### Matching a target Young's modulus within a set of crystals that contain chlorine

Which of 10 crystals that contain chlorine has a Young's modulus of 47.45 GPa (tolerance 1.00 GPa)? Candidates are evaluated sequentially with PET-OMat-S in UPET.

Earlier calculations give the mean nearest-neighbour distance of each candidate:

| candidate | mean nearest-neighbour distance (Å) |
|---|---|
| Li3AuCl4 (I4/mmm) | 2.5790 |
| Ag2Cl (CdI2 type) | 2.7927 |
| Li4NCl (R-3m) | 2.0842 |
| Na5Br2Cl3 (Immm) | 2.8732 |
| Na3LiBr3Cl (R3m) | 2.5998 |
| MgCdPCl (Pmm2) | 2.4978 |
| K2Na2PCl (Pmn2_1) | 3.0059 |
| GdTaP2Cl2 (R-3m) | 2.5967 |
| Cs2SnPbCl6 (P4/mmm) | 3.0611 |
| Rb2WCl6 (Fm-3m) | 2.6713 |

Candidates are ordered using a trend found earlier for crystals that contain chlorine, in which a larger mean nearest-neighbour distance mostly goes with a lower Young's modulus.

The first calculation, for Li3AuCl4, yields 27.18 GPa.

The last value lies below the target. Moving to a smaller mean nearest-neighbour distance, Li4NCl (2.0842 Å) is calculated, and 71.63 GPa is obtained.

This is above the target, so the next candidate has a larger mean nearest-neighbour distance: MgCdPCl, with a mean nearest-neighbour distance of 2.4978 Å. It gives 34.42 GPa.

We find no crystal that meets the criterion. The expected mean nearest-neighbour distance lies between 2.0842 Å and 2.4978 Å, as inferred from the computed values and the rule used to select candidates. None of the candidates not yet computed has a mean nearest-neighbour distance in that range. The closest computed value, 34.42 GPa, belongs to MgCdPCl.